### In search of the right pressure: the band gap of MgSc2GeO6 (P2_1/c)

The aim here is to find the pressure at which MgSc2GeO6 (P2_1/c) attains a band gap of 4.642 eV, to within 0.010 eV. The answer comes from calculations with PBEsol, run in the unnamed plane-wave code. Calculations are available only at the following settings: 0, 5, 10 and 15 GPa.

A first calculation at 0 GPa yields 4.410 eV. Since the first run already used an extreme setting and its result came out too low, there was no choice about the direction of the next step. That step was 10 GPa, with a result of 4.574 eV. On a linear estimate from the last two runs, the target lies near 14.1 GPa. The nearest setting on offer is 15 GPa, with a result of 4.648 eV. This meets the target within the tolerance, and three runs were needed in all.

The runs described above are gathered here in a single table, arranged in the order of their execution.

| pressure (GPa) | band gap (eV) |
|---|---|
| 0 | 4.410 |
| 10 | 4.574 |
| 15 | 4.648 |